# A search through crystals with the half-Heusler structure for a wanted density

Which of 11 crystals with the half-Heusler structure has a density of 9.03 g/cm³, within 0.20 g/cm³? To answer this, the density was calculated one candidate at a time using r2SCAN in VASP. The mean atomic mass of every candidate is already known and is listed in the table below.

```
candidate  mean atomic mass (u)
YAuSn                     134.9
VFeSb                      76.2
ZnAgP                      68.1
TaIrSi                    133.8
BaSrSn                    114.6
NbRhSn                    104.8
InTlPt                    171.4
ZrIrSb                    135.1
TmNiSb                    116.5
PdSiAs                     69.8
HfRhAs                    118.8
```

For crystals with the half-Heusler structure, earlier results indicate that a higher mean atomic mass usually goes together with a higher density. This helped in deciding which candidate to try.

The search begins with HfRhAs, for which the calculation gives 10.76 g/cm³. As this is too high, a crystal with a lower mean atomic mass was needed, so NbRhSn (mean atomic mass of 104.8 u) came next and gave 8.90 g/cm³. This meets the target of 9.03 g/cm³ within the tolerance, so the search ends with this crystal after two runs.